At which pressure does the density of NbSi2C3 (P3m1) come to 4.502 g/cm³, within 0.009 g/cm³? This is determined here by calculations with SevenNet-0, carried out in SevenNet 0.13.0. Runs can be performed at 0, 3, 6 and 9 GPa, and at no settings in between.

We start at 9 GPa, where the calculation yields 4.554 g/cm³.

At this point the result is too high. It is known that pressure raises the density. This points the search toward 6 GPa, where the value is 4.497 g/cm³.

This meets the target of 4.502 g/cm³ within the tolerance, so the search stops after two runs.

By interpolation between the results, a value of exactly 4.502 g/cm³ corresponds to about 6.26 GPa.